Suppose we need the Drude plasma energy of ZrC (rock salt) to be 3.509 eV, to within 0.020 eV. At which share of Zr replaced by Hf does that happen? Calculations with PBEsol in VASP can tell us. In this tutorial, the only settings we can run are 0, 33.3, 66.7 and 100 %.

To begin, a run at 33.3 % yields 3.264 eV. Since the result is too low and a single run cannot show the direction, we try 66.7 % next, which gives 3.371 eV. Right direction, not far enough. So the next setting is 100 %, and the result is 3.501 eV. We are now within the tolerance, which ends the search after three runs.